At which biaxial strain in the (001) plane does ZrHfTiRuN4 (P2/m) have a mean nearest-neighbour distance of 2.1783 Å, to within 0.0010 Å? Calculations with PBEsol in VASP are used to answer this. For now, the runs are limited to the settings 0, +1.5, +3 and +4.5 %.

The first run, at 0 %, gives 2.1716 Å. The value so far is too low. Because stretching a crystal usually moves its atoms apart, the next run uses +3 %, which gives 2.1873 Å. Next, +1.5 % is chosen as the setting nearest to +1.3 %, where a straight line through the last two runs meets the target. It gives 2.1789 Å. With 2.1789 Å at +1.5 %, the target of 2.1783 Å is met after three runs.